**Reaching a target density in AlPt3 (Cu3Au type) by adjusting the biaxial strain in the (001) plane**

The target is a density of 17.63 g/cm³ for AlPt3 (Cu3Au type), with a tolerance of 0.02 g/cm³. Runs with MEAM in LAMMPS 22 Jul 2025 are made at different values of the biaxial strain in the (001) plane until it is met. Calculations are available only at -1.6, -0.8, 0, +0.8 and +1.6 %.

The initial run is made at 0 % and gives 17.55 g/cm³. So far the value is too low. The relevant fact is that stretching a crystal usually lowers its density. Accordingly, -1.6 % is tried next. Its result is 17.74 g/cm³.

A linear estimate from the last two results points to about -0.67 %. The closest setting that can be used is -0.8 %. It yields 17.64 g/cm³. This lies within the tolerance of the target, and the search ends.